We searched for the biaxial strain in the (001) plane that brings the density of states near the Fermi level of CoAgAu2 (Pmm2) to 0.969 states/eV per atom within 0.002 states/eV per atom, using PBE in GPAW 26.7.0. Runs are available only at 0, +0.5, +1 and +1.5 %.

The run at 0 % comes first and gives 0.958 states/eV per atom. With the first run at an extreme setting and its value too low, the search can only continue to one side. +1 % gives 0.970 states/eV per atom. The result is within tolerance, which ends the search after two runs. An interpolated setting of about +0.917 % would give exactly 0.969 states/eV per atom.